At which uniaxial strain along x does the band gap of TiO2 (anatase) come to 2.50 eV, within 0.01 eV? This is answered with calculations using r2SCAN in the unnamed code. At settings other than 0, +1.37, +3.72 and +5.27 %, no runs could be done.

We start at 0 %, which gives 2.53 eV.

With the first run at the limit of the range and its value too high, only the settings on the far side were left to try. +1.37 % came next and gave 2.50 eV.

The difference from the target is within the tolerance, and the search was complete after two runs.